Adjusting share of Hf replaced by Nb to reach a chosen density of states near the Fermi level for HfSi (Pnma)

Aim: find the share of Hf replaced by Nb at which HfSi (Pnma) has a density of states near the Fermi level of 0.362 states/eV per atom, within 0.004 states/eV per atom. The runs use PBEsol in CP2K 2026.2. Before these calculations, all structures were relaxed with r2SCAN. We can run at 0, 6.25, 12.5 and 25 % and at no other settings.

At 12.5 % the calculation returns 0.317 states/eV per atom. Too low so far. A second run at 6.25 % is needed to see which way to move. Result: 0.294 states/eV per atom. Drawing a straight line through the last two points puts the target near 24.7 %. We run the nearest available setting, 25 %, and get 0.364 states/eV per atom. That is near enough to 0.362 states/eV per atom. Search finished after three runs.

For the record, every run described above, oldest first:

```
share replaced (%)  DOS within 0.4 eV of the Fermi level (states/eV per atom)
12.5                                                                    0.317
6.25                                                                    0.294
25                                                                      0.364
```